Target: electron affinity of 3.819 eV, tolerance 0.010 eV, among 9 films that contain gallium. Electron affinity is computed per candidate, using r2SCAN+D4 in VASP. All structures were relaxed with PBEsol before these calculations. Earlier calculations supply band gap for all candidates, listed below.

```
candidate          crystal structure   film  band gap (eV)
GaN(10-10)                  wurtzite  5.5 Å           2.26
Al2GaInN4(010)                    Cm  8.1 Å           1.84
GaIn2Sb3(100)                  I-4m2  9.0 Å           0.73
AlGa4Sb5(11-20)                  R3m  8.7 Å           0.79
GaInN2(11-20)                   P3m1  5.0 Å           0.92
GaIn2SbAs2(11-20)               P3m1  8.6 Å           1.08
Ga3As2N(100)                    Imm2  7.5 Å           1.65
LiGaO2(11-20)                   R-3m  8.7 Å           3.17
GaInSb2(100)                  Pmn2_1  8.9 Å           1.20
```

The choice follows a trend seen before in films that contain gallium. A larger band gap there mostly means a smaller electron affinity.

The first crystal calculated is LiGaO2(11-20), with an electron affinity of 3.064 eV. This lies below the target. A crystal with a smaller band gap is tried next: Ga3As2N(100), at 1.65 eV. The result is 3.821 eV. Target met. This crystal ends the search after two runs.